Cs4TiSnCl12 (P4/mmm): setting the volume per atom by pressure

The question is which pressure brings the volume per atom of Cs4TiSnCl12 (P4/mmm) to 26.81 Å³, within 0.20 Å³. Calculations with PBEsol in VASP answer it. Runs are possible only at 0, 0.5, 1 and 2 GPa.

Run one is at 0 GPa. It gives 30.00 Å³.

So far the result is too high. Since pressure lowers the volume per atom, the next setting is 1 GPa. It gave 28.03 Å³.

The linear estimate from the last two runs is about 1.62 GPa. The closest setting on offer is 2 GPa. The result is 26.72 Å³.

This meets the target of 26.81 Å³ within the tolerance. The search stops after three runs.